The question is which of 10 crystals that contain chromium has a formation energy of -1.478 eV/atom, within 0.070 eV/atom. I calculated the formation energy for one candidate at a time, with PBE in SIESTA.

I looked up the mean nearest-neighbour distance for each candidate in earlier calculations. The table below lists them.

```
candidate          mean nearest-neighbour distance (Å)
SrCaCr2Bi4 (P4mm)                               3.1369
HfCrN2 (Pmm2)                                   2.1353
Cr2CdS4 (spinel)                                2.4353
TiTa2CrO8 (Imm2)                                1.9877
Cr2FeRuN (P4/mmm)                               2.0372
CrWMoO9 (P2/m)                                  1.8623
K3Cr2AgO8 (P-3m1)                               1.9393
ZnCr4FeS8 (F-43m)                               2.3639
Cr2MoO9 (P4/mmm)                                1.8301
CrMoN2 (Pmm2)                                   2.0989
```

For crystals that contain chromium, earlier results link the two properties. Those with a larger mean nearest-neighbour distance mostly have a higher formation energy. I picked candidates on that basis.

1. The search began with ZnCr4FeS8. That gives -0.758 eV/atom.
2. The result is above the target. I moved to a crystal with a smaller mean nearest-neighbour distance, Cr2FeRuN with 2.0372 Å. It comes out at -0.147 eV/atom.
3. Cr2FeRuN took the result further from the target. That shows the mean nearest-neighbour distance is only a rough guide. We are above the target, so a crystal with a smaller mean nearest-neighbour distance comes next. For Cr2MoO9, with 1.8301 Å, the value is -1.490 eV/atom.

That settles it, after three runs in total.